We calculate the formation energy of 11 crystals of space group P3m1 one after another, with PBE+D4 in VASP, until one lands within 0.02 eV/atom of -0.59 eV/atom. The following list shows the mean atomic mass, known for all candidates.

```
candidate    mean atomic mass (u)
BiSb5Te5Se                    128
ZnHgTeS                       106
Ga3InSe4                       80
Ga3InTe2Se2                    92
Al2SeS                         41
Ga3InTe4                      104
ZnHgS2                         83
Cu2SbBr                        82
Ga3InS4                        57
CdHgS2                         94
Ga3InSe2S2                     68
```

Earlier results on crystals of space group P3m1 guide the selection. Where the mean atomic mass is higher, the formation energy is mostly higher as well.

The candidate Ga3InSe4 goes first and gives -0.51 eV/atom. Since the value is too high, we choose Ga3InSe2S2, whose mean atomic mass is lower at 68 u. Its result is -0.58 eV/atom. This crystal meets the target of -0.59 eV/atom. The search ends after two runs.